# Which biaxial strain in the (001) plane brings the strain normal to the plane of Ga2HgSe4 (I-4) to a set value?

The task is to find the biaxial strain in the (001) plane at which Ga2HgSe4 (I-4) has a strain normal to the plane of 1.1 %, within 0.2 %. Calculations with PET-MAD-S 1.6 in UPET provide the answer. For this task, you pick your runs from -2, -1, +1 and +2 % and from nothing else.

At +1 %, the first calculation yields -1.1 %. So far the result is too low. We know that a crystal that is stretched in a plane usually gets thinner across it. This tells us which side to search, and the next run uses -2 %, which gives 2.2 %.

A straight line through the two latest points meets the target at roughly -1.0 %. At -1 %, the nearest setting, the result is 1.1 %. The value is within the tolerance, and the search ends after three runs.